**Finding a crystal with a given formation energy among crystals of four elements**

Among 14 crystals of four elements, the one with a formation energy of -3.082 eV/atom is to be found, to within 0.090 eV/atom. The candidates are calculated one at a time in VASP 6.6.1 with PBEsol. For each candidate, the volume per atom has been calculated before. The values are as follows.

```
candidate    structure  volume per atom (Å³)
Sc3AlFe2O9        Cmmm                  9.63
Zr2Hf2C3N          R3m                 12.28
NiPd2RuSi8          Cm                 14.77
LaScInN3          I4mm                 14.18
Zr2Ta5NbSi4       Cmm2                 16.49
In2NiCu2Ag3        R3m                 15.58
LuScAl2O6       P4/mmm                  9.60
CoNi3Cu2Sn2         Pm                 12.76
HfNb2Mo2N5        I4mm                 10.50
ZrTiSn2S8         C2/m                 22.14
HfV2PbO6         Fm-3m                 10.84
InCuPtPb         F-43m                 18.76
ScAlSb2O6          R3m                 12.81
GaIn5As5P         P3m1                 26.86
```

For crystals of four elements, the volume per atom and the formation energy have mostly risen together in earlier results: a larger volume per atom went with a higher formation energy. The next candidate is chosen on this basis.

The search is started with HfNb2Mo2N5. Its formation energy comes out as -1.042 eV/atom.

A smaller volume per atom should bring the value down, so LuScAl2O6 is chosen, with 9.60 Å³. Its result is -3.098 eV/atom.

The crystal that was sought has thus been found.